**The biaxial strain in the (0001) plane at which AlAgS2 (P3m1) reaches a given volume per atom**

For AlAgS2 (P3m1), which biaxial strain in the (0001) plane gives a volume per atom of 18.6 Å³, within 0.1 Å³? Each run is a PBEsol calculation in VASP 6.6.1. Only the following settings are available: -3, -1.5, 0, +1.5 and +3 %.

The search begins at 0 %, with a result of 17.9 Å³.
Because stretching a crystal usually gives it more volume and the current value is too low, the next setting to try is +3 %. This yields 18.6 Å³.
This lies within the tolerance. The search ends.